To find the thickness of a film with (10-10) faces at which ZnTe (wurtzite) has an ionisation energy of 5.604 eV (within 0.008 eV), I did a series of HSE06@PBE runs with GPAW 26.7.0. For the geometries, I used structures that had been relaxed with PBEsol beforehand. The calculations can only be run at 3.7, 7.4, 11.1 and 14.8 Å.

A first calculation at 7.4 Å came out at 5.666 eV. Since the result is above the target and one run says nothing about the direction, I ran a second calculation at 11.1 Å, which came to 5.621 eV.

The last step helped but fell short, so the next run went further, to 14.8 Å. The result was 5.600 eV. This meets the target of 5.604 eV. The answer is therefore 14.8 Å, with 5.600 eV, found in three runs.